Aim: find among 9 crystals of space group Pm-3m one whose bulk modulus is 31.5 GPa, within 7.0 GPa. Candidates are run one by one with MACE-MPA-0 in MACE.

The mean nearest-neighbour distance of each candidate is known from earlier calculations:

```
candidate,mean nearest-neighbour distance (Å)
Cr3GaN,2.070
Cr3AlN,2.076
Ta4Si3C,2.457
Sr3SnO,2.794
Cr3InN,2.128
Bi,3.274
Sc3InN,2.423
Sc3SnB,2.511
Ba4TeSe3,3.390
```

Previous results suggest that, for crystals of space group Pm-3m, the bulk modulus is mostly lower where the mean nearest-neighbour distance is larger. Candidates are picked with this in mind.

1. A first run on Sc3SnB returns a bulk modulus of 71.0 GPa.
2. That is too high, so a crystal with a larger mean nearest-neighbour distance is next: Sr3SnO, whose mean nearest-neighbour distance is 2.794 Å. It gives 46.4 GPa.
3. Too high. Moving to a larger mean nearest-neighbour distance, we try Bi (3.274 Å), which gives 41.2 GPa.
4. Since that is too high, Ba4TeSe3 is run next for its larger mean nearest-neighbour distance (3.390 Å). It gives 35.4 GPa.

This crystal meets the target of 31.5 GPa, so no further candidates need checking.